To settle which biaxial strain in the (100) plane yields a maximum zone-centre phonon frequency without LO shift of 384.34 cm⁻¹ for ThRh2Si2 (I4/mmm), within 4.00 cm⁻¹, a series of PBEsol calculations was run in the unnamed code. Runs are available at -1.2, 0, +1.2 and +2.4 % and at no other settings.

The search begins at +1.2 %, where the result is 395.67 cm⁻¹.

The result lies above the target. To find out which way to go, a second run is made at +2.4 %, and it gives 376.18 cm⁻¹.

The search closes without a match. The target of 384.34 cm⁻¹ lies between the results for +1.2 % and +2.4 %, two adjacent settings, but both miss by more than the tolerance allows. Of the pair, +2.4 % comes nearest with 376.18 cm⁻¹. Interpolating linearly between them puts the target at about +1.9 %.